## Locating a wanted band gap among crystals that contain zirconium

For 10 crystals that contain zirconium I look for a band gap of 4.1 eV, allowing 0.1 eV. The band gap is calculated in VASP 6.6.1 with PBEsol, one candidate after another. Before these calculations I relaxed the crystal structures with a different method, PBE. I list the candidates with their mean atomic mass, which is known in advance.

```
candidate    structure  mean atomic mass (u)
Zr2TiSi3O12         P2                  28.1
ZrTiSi2         P2_1/m                  48.8
Zr3Si2GeN8          C2                  36.8
ZrSn2PbO6       P4/mmm                  63.2
Zr2NbCN2          Immm                  52.6
Zr2SiPbO8          I-4                  45.5
Zr2HfTiN4       P4/mmm                  58.1
Ca2ZrHfO6       P4/mmm                  44.6
Y2ZrHgO6        P2_1/c                  56.6
ZrNbPb2O6        Fm-3m                  69.5
```

I choose candidates with the help of earlier results for crystals that contain zirconium: in these, the mean atomic mass and the band gap mostly move in opposite directions, so a higher mean atomic mass points to a smaller band gap.

1. Beginning with Zr3Si2GeN8, I get 1.6 eV.
2. The value falls short of the target. Next comes Zr2TiSi3O12, with a lower mean atomic mass of 28.1 u, and it gives 4.1 eV.

So this is the crystal the search was meant to find.